**Finding a crystal with the right Young's modulus among crystals that contain gallium**

Our question: among 13 crystals that contain gallium, which one has a Young's modulus of 112.79 GPa, to within 10.00 GPa? Each candidate is calculated separately with PBEsol in the unnamed plane-wave code.

Here is the mean nearest-neighbour distance for each candidate, as found in earlier calculations.

| candidate | mean nearest-neighbour distance (Å) |
|---|---|
| Ga7BN8 (Pm) | 1.83 |
| Ga3In3SbAs5 (Cm) | 2.51 |
| Ga4SiGeS2 (I-4) | 2.39 |
| ScGaAu (P6_3mc) | 2.67 |
| Sc5GaN6 (P-3m1) | 2.21 |
| YGaO3 (R32) | 2.06 |
| Y2Sc4AlGaN8 (Cmmm) | 2.15 |
| ScAl3Ga2N6 (C2/m) | 2.04 |
| AlGa2Cu3O6 (C2/m) | 1.87 |
| Gd3GaO6 (R3) | 2.10 |
| Zn3Ga3Sb2AsS3 (Cm) | 2.40 |
| AlGa5As3P3 (Cm) | 2.38 |
| Ga4GeSb2Te (I-42m) | 2.53 |

A useful pattern from earlier results: among crystals that contain gallium, a larger mean nearest-neighbour distance mostly comes with a lower Young's modulus. We will use this as a guide.

First up is Y2Sc4AlGaN8, for which we obtain 321.13 GPa.

The result is above the target. Following the rule of thumb, we move to a larger mean nearest-neighbour distance and choose Ga4GeSb2Te (2.53 Å), which gives 75.89 GPa.

If the mean nearest-neighbour distance and the result were linked by a straight line, the target would sit at about 2.47 Å. We choose Ga3In3SbAs5, whose mean nearest-neighbour distance of 2.51 Å is closest, and get 77.58 GPa.

Too low. The next candidate should have a smaller mean nearest-neighbour distance, so we take Ga4SiGeS2, at 2.39 Å, and get 90.75 GPa.

A linear estimate from the last two results suggests a mean nearest-neighbour distance of about 2.19 Å. Among the crystals still left, Sc5GaN6 is nearest, at 2.21 Å. Its result is 341.67 GPa.

From a linear estimate through the last two points, the target lay near a mean nearest-neighbour distance of 2.37 Å. The nearest candidate left was AlGa5As3P3, with 2.38 Å. Its result was 116.85 GPa.

This crystal matches the target closely enough, and the search is complete.